**Tuning the volume per atom of MgCdC2S6 (R-3) by changing the biaxial strain in the (0001) plane**

Our goal was a volume per atom of 19.27 Å³, within 0.01 Å³, for MgCdC2S6 (R-3). The question was which biaxial strain in the (0001) plane gave this, and we found out by calculation with PET-MAD-S 1.6 in UPET. We could only run calculations at -0.5, 0, +0.5 and +1 %, so we limited the search to these settings.

At 0 %, the first calculation gave 19.35 Å³.

We were too high at this stage. Since stretching a crystal usually gives it more volume, we moved to -0.5 %, on the side that should correct this. That run gave 19.27 Å³.

Since this was close enough to the target of 19.27 Å³, no further runs were needed.